## Finding the thickness of a film with (11-20) faces at which Al3Ir (R-3m) reaches a target surface energy

We want a surface energy of 1.23 J/m² for Al3Ir (R-3m), within 0.01 J/m². The setting to change is the thickness of a film with (11-20) faces. All runs are SevenNet-l3i5 calculations in SevenNet. Only a fixed set of settings can be used. These are 4.3, 5.8, 7.2 and 8.6 Å.

Our first calculation is at 8.6 Å. It yields 1.18 J/m². The first run used the setting at one end of the range, and its result was too low. Only settings on one side remain. The next run uses 5.8 Å and gives 1.23 J/m². The value matches 1.23 J/m² within the tolerance, and no further run is needed.